Finding the thickness of a film with (11-20) faces that gives Ca2Zn2SeS3 (P3m1) a target minimum direct gap

Using PBE in Quantum ESPRESSO, the thickness of a film with (11-20) faces was adjusted from run to run to bring the minimum direct gap of Ca2Zn2SeS3 (P3m1) to 2.673 eV, within 0.020 eV. The available settings are limited to 4.2, 6.3, 8.3 and 10.4 Å.

At 6.3 Å, the starting point, the result is 2.398 eV. The result is under the target, but one run alone gives no direction. At 10.4 Å, the value is 2.260 eV. The result moved further from the target. A run on the opposite side, at 4.2 Å, gives 2.676 eV. This meets the target within the tolerance, and the search finished after three runs.